The question is at which thickness of a hydrogen-capped film with (10-10) faces the band gap of SiC (wurtzite) reaches 2.968 eV, within 0.020 eV. Calculations with PBE in GPAW are used to answer it. The accessible settings are limited to 8, 10.7, 13.4 and 16.1 Å, and the answer is therefore confined to these values.

The first run, at 16.1 Å, gave 2.543 eV. Because the first run was made at the extreme setting and its result was too low, the search can proceed in one direction only. The run at 10.7 Å followed and gave 2.756 eV. The last step went in the right direction but not far enough. The next run, at 8 Å, gave 2.982 eV. The run at 8 Å gives 2.982 eV, which satisfies the target. This concludes the search, which required three runs.